# Adjusting biaxial strain in the (100) plane to reach a specified in-plane stress in MgSiO3 (C2/m)

Which biaxial strain in the (100) plane gives MgSiO3 (C2/m) an in-plane stress of −11.379 GPa, to within 1.000 GPa? This is determined by calculations with LDA in VASP. The available settings are -3, -1.5, +1.5 and +3 %, and runs at any other setting are not possible.

At −1.5 %, the result is −5.787 GPa.

The current value is too high. Since more stretching needs more tensile stress, the next run uses −3 %, which gives −12.078 GPa.

This is within the tolerance, and the search ends after two runs.